**Picking a crystal by its band gap from crystals of two elements**

I look among 16 crystals of two elements for one with a band gap of 2.0 eV, within 0.1 eV. Each candidate is calculated separately with PBE+D3(BJ) in Quantum ESPRESSO 7.5. I took crystal structures that had already been relaxed with r2SCAN.

The following table gives the known mean atomic mass of every candidate.

```
candidate    structure  mean atomic mass (u)
CdP2          P4_32_12                    58
LiF          rock salt                    13
GaAs       zinc blende                    72
Cd3As2           Pn-3m                    97
InAu2         P6_3/mmc                   170
Sb2O3         P4_2/mcm                    58
AlN        zinc blende                    20
K3Sb          P6_3/mmc                    60
Na3Sb         P6_3/mmc                    48
MgS          rock salt                    28
InP           wurtzite                    73
SiC               P3m1                    20
Cd3Sb2           Pn-3m                   116
MgSe         rock salt                    52
InN        zinc blende                    64
ZnF2            rutile                    34
```

To pick candidates, I rely on what earlier results show for crystals of two elements: those with a higher mean atomic mass mostly have a smaller band gap. Starting with MgSe, I find 1.8 eV. I need a higher value, so I go to a crystal with a lower mean atomic mass. For Na3Sb, with 48 u, I get 0.5 eV. The result for Na3Sb moved away from the target, against the rule of thumb, so mean atomic mass is not all that counts. I continue the search. I need a higher value, so I go to a crystal with a lower mean atomic mass. For SiC, with 20 u, I get 2.0 eV. So this crystal is the one I wanted, and I stop here.